At which number of layers does the electron affinity of MoSe2 (P6_3/mmc) come to 4.017 eV, within 0.020 eV? To answer this, LDA calculations are run in GPAW 26.7.0 at several settings. The crystal structures used here were relaxed beforehand with PBE+D3(BJ). No run can be made at settings other than 1, 2, 3 and 5 layers.

The search starts at 5 layers, where the result is 4.421 eV. With the first run at the edge of the available settings already too high, the search can only continue in one direction. It proceeds to 3 layers, where the result is 4.353 eV.

This is closer, but the target has not yet been reached. The next run continues in the same direction, at 1 layer, and gives 4.019 eV. This value matches 4.017 eV within the tolerance, which ends the search.